## Locating the biaxial strain in the (111) plane at which BaS (rock salt) reaches the wanted Poisson's ratio

At which biaxial strain in the (111) plane does the Poisson's ratio of BaS (rock salt) come to 0.271, within 0.001? We answer this with PBEsol runs in Quantum ESPRESSO. We can run the calculations only at -1.5, -0.75, 0, +0.75 and +1.5 %.

We start at 0 % and get 0.265. That is too low, and one run does not show which way to go. A second run at -1.5 % gives 0.274. The linear estimate from the last two runs points to -1.00 %. We run at -0.75 %, the closest setting we have, and get 0.269. Between the neighbouring settings -1.5 % and -0.75 %, the result passes 0.271, but neither run lands within the tolerance. The closest setting is -0.75 % with 0.269. A linear estimate places the target at roughly -1.05 %.

The following table collects the runs above in chronological order.

| strain (%) | Poisson's ratio |
|---|---|
| 0 | 0.265 |
| -1.5 | 0.274 |
| -0.75 | 0.269 |